This section determines the biaxial strain in the (010) plane for which PdSe2 (P2_1/c) has a density of 6.56 g/cm³, with a tolerance of 0.02 g/cm³. The calculations were done with VASP 6.6.1 at the rVV10 level. Calculations are available only at the following settings: -3, -2, -1 and 0 %.

At -3 %, the calculated value is 6.69 g/cm³. The current result is too high. Since stretching a crystal usually lowers its density, the next run uses -1 %, on the side this indicates. It gives 6.50 g/cm³. The linear estimate is -1.6 %. The next run is therefore at -2 %, and it gives 6.60 g/cm³. Settings -2 % and -1 % are adjacent among those available, and the target of 6.56 g/cm³ lies between their results. Neither result is within the tolerance. The closest is that of -2 %, at 6.60 g/cm³. Linear interpolation between the two results reaches 6.56 g/cm³ at about -1.6 %.